Which of 10 crystals of three elements has a c-axis phonon-limited resistivity at 300 K of 13.1 μΩ cm, within 2.0 μΩ cm? We answer this by calculating the c-axis phonon-limited resistivity at 300 K with PBEsol in the unnamed plane-wave code, one candidate after the other.

The table below lists the Drude plasma energy of every candidate, as known from earlier calculations.

| candidate | structure | Drude plasma energy (eV) |
|---|---|---|
| Ta2CuRu | P4mm | 3.923 |
| TaAl3Rh2 | P4mm | 2.797 |
| TaNbN | P3m1 | 5.969 |
| TiAlAg2 | P4mm | 4.738 |
| SrPdGe3 | I4mm | 5.175 |
| BaRh2As2 | I4/mmm | 4.143 |
| TaSiGe | I4mm | 5.673 |
| Sc2AsO | R-3m | 3.930 |
| TaNbC2 | R-3m | 7.223 |
| TiAlAg | I4mm | 3.746 |

Earlier results for crystals of three elements show that those with a higher Drude plasma energy mostly have a lower c-axis phonon-limited resistivity at 300 K. This guides which candidate to try next.

1. Our first calculation, for TiAlAg, gives a c-axis phonon-limited resistivity at 300 K of 17.2 μΩ cm.
2. Since the value is too high, we pick Ta2CuRu, whose Drude plasma energy is higher at 3.923 eV. The calculation gives 32.4 μΩ cm.
3. Against the rule of thumb, Ta2CuRu takes us further from the target. Clearly other factors matter besides the Drude plasma energy, so the search continues. Since the value is too high, we pick SrPdGe3, whose Drude plasma energy is higher at 5.175 eV. The calculation gives 29.0 μΩ cm.
4. The target lies below this result, so the search continues with TaNbN, which has a higher Drude plasma energy of 5.969 eV. It yields 11.9 μΩ cm.

This crystal therefore meets the target of 13.1 μΩ cm, and the search is complete after four runs.